### Looking for the right band gap among crystals that contain aluminium

Which of 13 crystals that contain aluminium has a band gap of 0.91 eV, within 0.08 eV? To find out, we calculate the band gap with PBE+D3(BJ) in CP2K 2026.2, one candidate at a time. Before these calculations, the structures had been relaxed with PBEsol.

The mean atomic mass of every candidate is already known:

| candidate | structure | mean atomic mass (u) |
|---|---|---|
| AlInO3 | C2/m | 37.96 |
| ZnAl4CdO8 | Cm | 29.55 |
| AlGaInP3 | Cm | 50.74 |
| AlInB2Sb4 | Cm | 81.31 |
| Al2SbP | P3m1 | 51.67 |
| AlCuSe2 | I-42d | 62.12 |
| AlIn5As3P3 | P3m1 | 76.56 |
| Al4AsP3 | P-43m | 34.47 |
| Al3GaIn2N6 | Cm | 38.70 |
| Al4Ga2Sb3As3 | Cm | 69.79 |
| AlAg | R-3m | 67.43 |
| AlGaS3 | Cm | 38.58 |
| AlGa2P3 | I-4m2 | 43.23 |

Earlier results for crystals that contain aluminium offer a useful guide: those with a higher mean atomic mass mostly have a smaller band gap.

Our first calculation, for Al4Ga2Sb3As3, gives 0.40 eV. The value lies below the target. A crystal with a lower mean atomic mass should help, so AlCuSe2 (62.12 u) is next, giving 0.93 eV. This is the crystal we were looking for.